# Thickness of a film with (010) faces and the electron affinity of MgVO3 (Cmcm)

The task is to locate the thickness of a film with (010) faces for which the electron affinity of MgVO3 (Cmcm) equals 3.85 eV, with a tolerance of 0.01 eV. All runs use LDA in CP2K. The calculations start from structures previously relaxed with HSE06. Because the runs were restricted to 5.1, 10.1, 15.2 and 20.3 Å, intermediate settings are not considered here.

The first run, at 15.2 Å, gives 4.04 eV.

With the result above the target and no direction yet known, a second run at 5.1 Å is needed. It gives 3.85 eV.

That value is acceptable, and the search is complete.